### SiO2 (P6_222): volume per atom as controlled by strain along [1-100] under uniaxial stress

Target: a volume per atom of 14.10 Å³ ± 0.01 Å³ for SiO2 (P6_222). The setting varied is strain along [1-100] under uniaxial stress, and each run is a PET-OMat-S calculation in UPET 0.3.1. The available settings are limited to -0.75, 0, +0.75 and +1.5 %.

Run 1 is at 0 % and gives 14.02 Å³.

It is known that stretching a crystal usually gives it more volume. As the value at this point was too low, +0.75 % was chosen next and returned 14.06 Å³.

A straight line through the last two runs reaches the target at about +1.50 %. The nearest available setting is +1.5 %, which gives 14.10 Å³.

This meets the target within the tolerance, and the search finished after three runs.

The following table sets out each of these runs in turn, from first to last.

| strain (%) | volume per atom (Å³) |
|---|---|
| 0 | 14.02 |
| 0.75 | 14.06 |
| 1.5 | 14.10 |